We want the band gap of Ti3GeO8 (Cm) to come to 2.44 eV, give or take 0.02 eV, by changing the biaxial strain in the (100) plane. Each run is a calculation with PBEsol in GPAW. Only the following settings are available for runs: -3, -1.5, 0, +1.5 and +3 %.

Starting at -1.5 %, we find 2.55 eV. The first value lies above the target. To learn which way to move, we add a run at +1.5 %, giving 2.32 eV. The linear estimate from the last two runs is about -0.1 %. The nearest setting we can use is 0 %, and it yields 2.43 eV. That is within the tolerance, and the search is complete.